Screening crystals of four elements for a target effective hole mass

Among 8 crystals of four elements, we look for one with an effective hole mass of 0.447 mₑ, within 0.040 mₑ. The effective hole mass is calculated with LDA in VASP for one candidate after another. Before these calculations, the structures were relaxed with a different method, HSE06. We start from values of minimum direct gap that were already calculated for every candidate:

```
candidate,minimum direct gap (eV)
Mg2AlAgS4 (I-42m),2.38
Zn2GaNO2 (Cmc2_1),1.12
GaBiTeO6 (P312),2.52
Zn4BeTe2Se3 (Imm2),0.99
SrAlGaSe4 (P4/nbm),1.91
ScTaPb2O6 (I4/m),2.34
Sr2NbAlO6 (P4/mmm),1.19
ZnAl4As4Se (R3m),1.38
```

For crystals of four elements, earlier results suggest that minimum direct gap and effective hole mass mostly rise together. A candidate with a larger minimum direct gap is therefore likely to have a larger effective hole mass, and we choose accordingly.

1. We begin with Sr2NbAlO6, for which the calculation gives 1.228 mₑ.
2. The value lies above the target. Moving to a smaller minimum direct gap, we calculate Zn4BeTe2Se3, whose minimum direct gap is 0.99 eV, and get 0.219 mₑ.
3. Joining the last two results by a straight line, we expect the target at a minimum direct gap near 1.04 eV. The closest remaining candidate is Zn2GaNO2 (1.12 eV), which gives 0.469 mₑ.

The search is finished, since this crystal comes close enough to 0.447 mₑ. It took three runs.